Calculations with r2SCAN in VASP 6.6.1 are used, one candidate at a time, to find which of 10 films with (100) faces that contain antimony has a band gap of 1.21 eV to within 0.08 eV.

The table below lists the mean nearest-neighbour distance of each candidate, taken from earlier calculations.

| candidate | crystal structure | film | mean nearest-neighbour distance (Å) |
|---|---|---|---|
| Ga2InSb3(100) | I-4m2 | 8.8 Å | 2.6844 |
| In3SbAsP(100) | Imm2 | 8.9 Å | 2.6242 |
| AlIn2Sb3(100) | I-4m2 | 6.8 Å | 2.7611 |
| Al4InSb4P(100) | I-4 | 9.6 Å | 2.5925 |
| NaSbO3(100) | Pnma | 5.5 Å | 1.9950 |
| MgSb2O6(100) | P4_2/mnm | 4.7 Å | 1.9299 |
| BaCdSbF(100) | P4/nmm | 9.1 Å | 2.7041 |
| Al2InSbAs2(100) | Imm2 | 6.3 Å | 2.5248 |
| Al2InSb3(100) | I-4m2 | 4.4 Å | 2.6539 |
| BSbO4(100) | I-4 | 12.0 Å | 1.5206 |

As earlier results for films with (100) faces that contain antimony show, those with a larger mean nearest-neighbour distance tend to have a smaller band gap, which serves as a guide in choosing candidates.

The first candidate is MgSb2O6(100), with a band gap of 2.28 eV.

Next comes Al2InSbAs2(100), chosen for its larger mean nearest-neighbour distance of 2.5248 Å because the last result was too high, and it yields 0.38 eV.

Since the value is too low, a crystal with a smaller mean nearest-neighbour distance is chosen next. This is NaSbO3(100), with 1.9950 Å, and it gives 1.81 eV.

Taken together, the three runs narrow the expected mean nearest-neighbour distance of the wanted crystal to the range between 1.9950 Å and 2.5248 Å, with 1.21 eV as the aim. None of the candidates not yet tried lies in that range, so the search stops here. The closest value obtained was 1.81 eV, for NaSbO3(100).